This search asks at which share of Pb replaced by Sn the volume per atom of CsPbI3 (Pnma) reaches 47.33 Å³, within 0.06 Å³. PET-OMat-S calculations in UPET answer it. A run is possible at 0, 25, 50, 75 and 100 %, and at no setting in between or beyond.

At 75 %, the first calculation yields 47.61 Å³.

Since the value is too high and one run gives no direction, the next run goes to 50 %. It returns 47.90 Å³.

A linear estimate from the last two runs puts the target near 99 %. We run at 100 %, the closest setting available, and obtain 47.31 Å³.

The result is close enough to the target, and no further run is needed.

The table below lists every run described above, in the order we made them.

| share replaced (%) | volume per atom (Å³) |
|---|---|
| 75 | 47.61 |
| 50 | 47.90 |
| 100 | 47.31 |